We searched among 17 crystals that contain lead for one with a mean nearest-neighbour distance of 2.4141 Å, within 0.0400 Å, calculating the mean nearest-neighbour distance of one candidate at a time with MACE-MPA-0 in MACE. We already had the mean atomic mass for all candidates, as shown in the table.

```
candidate   structure  mean atomic mass (u)
HfTiPb2O6       Fm-3m                    74
CaWPb2O6         I4/m                    73
Mg4SiPb           R3m                    55
AlPb             C2/m                   117
InAgPb2         P-6m2                   159
LaVPb2O6         Pmm2                    70
Ge2Pb5C3         P3m1                   122
HfPbSO2          Pmm2                    90
Ge7Pb            Pmm2                    89
SiSn2Pb7          R3m                   172
Na2SnPbO4       P-6m2                    54
Pb8TeSe7         C2/m                   146
SrZrSnPbO6        I-4                    60
HfTiPb2O6        Amm2                    74
Nb4ZnPbC2       P-6m2                    84
Al2Ni7Pb2       P-6m2                    80
Pb2SeS           R-3m                   131
```

For crystals that contain lead, earlier results indicated that a higher mean atomic mass mostly went with a larger mean nearest-neighbour distance. We used this to choose among the candidates.

A first run was made for SrZrSnPbO6, giving 2.1998 Å. Since the value was below the target, the search moved to a higher mean atomic mass with Al2Ni7Pb2, at 80 u, which gave 2.4406 Å. The search was finished after two runs: the value for Al2Ni7Pb2 came to 2.4406 Å.